**Target lattice parameter c of NbGe2B (R3m) and the corresponding pressure**

The question is at which pressure the lattice parameter c of NbGe2B (R3m) comes to 20.3130 Å, within 0.0500 Å. It was answered by calculations with PBEsol using VASP. The settings available for the runs are limited to 0, 5, 10, 15 and 20 GPa.

The search was begun at 15 GPa, where 19.8396 Å was obtained.

Because pressure usually shortens the lattice parameters, a value that is too low indicates on which side the next setting should lie. Accordingly, 5 GPa was tried, with a result of 20.2097 Å.

By a linear estimate, the target is reached at about 2.2 GPa. The run at the nearest setting, 0 GPa, yielded 20.4642 Å.

No setting was found to meet the target. Results for 0 GPa and 5 GPa, which are adjacent among the available settings, enclose 20.3130 Å, yet both lie outside the tolerance. Linear interpolation places the target near 3.0 GPa. The closest result, 20.2097 Å, was obtained for 5 GPa.